## Matching a wanted mean nearest-neighbour distance across crystals of space group Fm-3m

Which of 12 crystals of space group Fm-3m has a mean nearest-neighbour distance of 2.60 Å, within 0.03 Å? We calculate the mean nearest-neighbour distance for one candidate at a time, with SevenNet-0 in SevenNet. Each candidate comes with a known mean atomic mass, listed below.

| candidate | mean atomic mass (u) |
|---|---|
| Sr2TiMnO6 | 37.40 |
| Li3Sb | 35.65 |
| Ba2ZrHfO6 | 64.04 |
| K2SnBr6 | 75.15 |
| Y2TiAlO6 | 34.87 |
| V3Ru | 63.47 |
| Tl2SeBr6 | 107.46 |
| Li6CoCl8 | 25.61 |
| Sr2TiNbO6 | 41.20 |
| La2ScAlO6 | 44.58 |
| Ce2ZrCoO6 | 52.64 |
| K3Bi | 81.57 |

We draw on earlier results for crystals of space group Fm-3m. In these, a higher mean atomic mass mostly means a larger mean nearest-neighbour distance. That steers the choice. The first candidate is Sr2TiNbO6. Its mean nearest-neighbour distance comes out as 2.16 Å. Below the target. Next comes V3Ru, with a higher mean atomic mass of 63.47 u. It gives 2.59 Å. This crystal fits the target of 2.60 Å. We end the search here.